In this example we had 13 crystals with the cubic perovskite structure and wanted to find one with a bulk modulus of 184.16 GPa, within 7.00 GPa. We calculated the bulk modulus with PBEsol in GPAW, one candidate at a time.

Before starting, we collected the volume per atom of every candidate from earlier calculations, as shown in the following table.

| candidate | volume per atom (Å³) |
|---|---|
| LiPbBr3 | 39.756 |
| RbCdBr3 | 32.385 |
| BaTaO3 | 13.593 |
| CsPbCl3 | 35.205 |
| SrHfO3 | 13.932 |
| CsPbBr3 | 40.303 |
| SrCuH3 | 10.222 |
| CsPbI3 | 48.526 |
| SrGeO3 | 11.085 |
| CsScBr3 | 30.650 |
| SrNbO3 | 12.924 |
| TiGeO3 | 11.339 |
| CaSiO3 | 9.217 |

Our choice was guided by earlier results for crystals with the cubic perovskite structure. In those, a larger volume per atom had mostly come with a lower bulk modulus.

Our first calculation was for CsScBr3, which gave 32.62 GPa.

We were below the target. Following the rule of thumb, we tried CaSiO3, whose volume per atom of 9.217 Å³ is smaller. The result was 230.75 GPa.

The last two results defined a straight line, which met the target at a volume per atom of about 14.257 Å³. We chose SrHfO3 (13.932 Å³) as the closest match and obtained 174.13 GPa.

Using a linear estimate from the last two results, we expected the target at a volume per atom of about 13.097 Å³. Among the remaining candidates, SrNbO3 was nearest, at 12.924 Å³. It gave 188.91 GPa.

Its result fell within the tolerance of the target, and we ended the search after four runs.